For MoSi2 (I4/mmm), the pressure is sought at which the c-axis phonon-limited resistivity at 300 K equals 10.38 μΩ cm within a tolerance of 0.10 μΩ cm. The c-axis phonon-limited resistivity at 300 K is calculated with PBEsol using the unnamed code. Calculations are available only at 0, 3, 6, 9 and 12 GPa.

The search begins at 0 GPa, where the result is 11.55 μΩ cm.

A value that is too high at the very edge of the range leaves only one direction open. Accordingly, 6 GPa is tried next, with a result of 10.40 μΩ cm. The value is thus close enough to the target of 10.38 μΩ cm, and the search concludes.